Choosing the pressure that gives CdPdSi (Fmmm) a target volume per atom

We search for the pressure that gives CdPdSi (Fmmm) a volume per atom of 16.86 Å³ within 0.05 Å³. The volume per atom is calculated with PET-MAD-S 1.6 in UPET 0.3.1. Only the settings 0, 1.5, 3 and 4.5 GPa are available for calculation.

A first calculation at 0 GPa gives 17.00 Å³. The search has so far given a value that is too high. We used the fact that pressure lowers the volume per atom to choose the next setting. That setting is 1.5 GPa. The result is 16.77 Å³. No available setting meets the target of 16.86 Å³ within the tolerance. The target falls between the results for 0 GPa and 1.5 GPa, which are adjacent settings. Of these two, 1.5 GPa comes closest, with 16.77 Å³. Linear interpolation places the target at about 0.9 GPa.